Finding a crystal with a chosen formation energy among crystals that contain gallium

The question in this section is which of 11 crystals that contain gallium has a formation energy of -0.9274 eV/atom, to within 0.0300 eV/atom. The formation energy was calculated one candidate at a time with PET-OMat-S in UPET 0.3.1.

The following table shows the volume per atom of each candidate, which was obtained in earlier calculations.

<table>
<tr><th>candidate</th><th>volume per atom (Å³)</th></tr>
<tr><td>SrGaCu2 (R-3m)</td><td>21.19</td></tr>
<tr><td>AlGa4P5 (I-4)</td><td>20.87</td></tr>
<tr><td>ScAl2Ga3N6 (Cm)</td><td>11.83</td></tr>
<tr><td>Mg4GaNi5 (P4/m)</td><td>13.67</td></tr>
<tr><td>Sc2Al2GaInN6 (P1)</td><td>10.55</td></tr>
<tr><td>YGa3 (Cu3Au type)</td><td>19.78</td></tr>
<tr><td>V4GaS8 (F-43m)</td><td>17.67</td></tr>
<tr><td>ZnGa4Au (Pmn2_1)</td><td>18.41</td></tr>
<tr><td>AlGaIn2As4 (Cm)</td><td>26.52</td></tr>
<tr><td>Mg2GaTl (F-43m)</td><td>23.00</td></tr>
<tr><td>Ga3AsP2 (Imm2)</td><td>21.78</td></tr>
</table>

The choice of candidates was guided by earlier results for crystals that contain gallium, in which a larger volume per atom is mostly accompanied by a higher formation energy.

First, AlGa4P5 was calculated, and the result is -0.4618 eV/atom. The value is above the target, so the next candidate has a smaller volume per atom. This is Mg4GaNi5 (13.67 Å³), which gives -0.2248 eV/atom. For Mg4GaNi5 the value went the wrong way, which shows that the volume per atom does not decide everything. The search carries on from here. Since the result is too high, I moved to Sc2Al2GaInN6, whose volume per atom is smaller at 10.55 Å³, and this gives -0.9318 eV/atom. The result is within the tolerance of the target, which means this is the crystal being looked for. The search took three runs.